This search finds the biaxial strain in the (001) plane that brings the density of ZrHfNbN3 (Imm2) to 9.62 g/cm³, with a tolerance of 0.01 g/cm³. All runs were done with PBE in VASP 6.6.1. For this question, the choice is limited to -0.8, 0, +0.8 and +1.6 %, since those are the only settings at which runs are possible.

The first run, at 0 %, gives 9.70 g/cm³. The current value is too high, and stretching a crystal usually lowers its density. This points to +0.8 % as the next setting. The run gives 9.61 g/cm³. That result is close enough to the target, and the search ends.